Calculations with r2SCAN in VASP 6.6.1 are used to find the pressure at which the maximum zone-centre phonon frequency without LO shift of Ir (hcp) comes to 206.9 cm⁻¹, within 1.0 cm⁻¹. The available runs cover 0, 5, 10, 15 and 20 GPa and nothing in between.

Starting from 0 GPa, the calculation gives 199.4 cm⁻¹.

The search began at one boundary of the settings, where the value proved too low. Moving to the only side left, it tries 5 GPa and finds 207.2 cm⁻¹.

This result falls inside the tolerance, and the search stops here.

An interpolation between the runs places exactly 206.9 cm⁻¹ near 4.81 GPa.